The question is which biaxial strain in the (0001) plane gives MgZn3Cd2O6 (P3m1) a volume per atom of 12.995 Å³, with a tolerance of 0.020 Å³. LDA calculations in VASP 6.6.1 settle it. Runs are restricted to -1, 0, +1 and +2 %, and the search is confined to these settings.

The first run, at 0 %, gives 12.762 Å³.

It is known that stretching a crystal usually gives it more volume. Because the current value is too low, the next run used +1 % and obtained 12.884 Å³.

Drawing a straight line through the last two results puts the target near +1.9 %. The run at +2 %, the nearest setting, gives 12.996 Å³.

That result is within the tolerance, and the search stops after three runs.